For Sr2NbFeO6 (P4/mmm), we need the biaxial strain in the (110) plane at which its maximum atomic spin moment comes to 3.285 μB within 0.010 μB. We find it with PBEsol runs in Quantum ESPRESSO. Only the settings 0, +1.5, +3 and +4.5 % are available for runs.

Starting at +1.5 %, the calculation yields 3.094 μB. That is too low, and one run does not show which way to go, so a second run follows at +4.5 %. It gives 3.287 μB. Since this falls within the tolerance, no further run is needed.